The question here is at which thickness of a hydrogen-capped film with (111) faces the ionisation energy of Ge (diamond) reaches 4.041 eV, within 0.010 eV. It is answered with LDA calculations in CP2K. Calculations for this entry are available only at 6.6, 9.9, 13.1 and 16.4 Å.

The search begins at 16.4 Å, where the result is 3.900 eV.

The opening run sat at the end of the available range and fell short of the target. Only one direction is left to try, so 13.1 Å follows, with a result of 3.951 eV.

Still short of the target after a step in the right direction, the next run goes on to 9.9 Å and gives 4.035 eV.

The answer is therefore 9.9 Å, with a value of 4.035 eV, reached in three runs.